## Setting the density of states near the Fermi level of NbN (WC type) by varying the thickness of a film with (11-20) faces

Our question concerns NbN (WC type): which thickness of a film with (11-20) faces yields a density of states near the Fermi level of 0.636 states/eV per atom within 0.010 states/eV per atom? We proceed by running PBE calculations in CP2K. Calculations are available only at 4.4, 5.9, 7.4 and 8.9 Å, so the answer has to be one of these settings.

At 8.9 Å, the starting point, the result is 0.569 states/eV per atom. The first run used a setting at the end of the available range, and its result was too low. Only settings on one side therefore remain, and the next to try is 7.4 Å, which gives 0.572 states/eV per atom. We are closer but not there yet. Going further, to 5.9 Å, yields 0.642 states/eV per atom. This lies within the tolerance, so 0.636 states/eV per atom counts as reached after three runs in total.